We asked at which biaxial strain in the (001) plane the band gap of TaAlO4 (I4_1md) reaches 2.756 eV, to within 0.020 eV, and answered this with PBE calculations in VASP. Only the settings -1.5, 0, +1.5 and +3 % are accessible in these calculations.

The search begins at 0 %, with a result of 2.620 eV. This falls short of the target. A second run, at -1.5 %, is needed to see which way the value moves, and it gives 2.546 eV. The linear estimate based on the last two runs is about +2.8 %. At +3 %, the nearest setting available, the result is 2.801 eV. With the target between the values at 0 % and +3 %, the next setting is +1.5 %, between the two, giving 2.705 eV. The target of 2.756 eV lies between the results for the neighbouring settings +1.5 % and +3 %, but neither result is within the tolerance. The closest is +3 %, with 2.801 eV. A straight line between the two results reaches the target at about +2.3 %.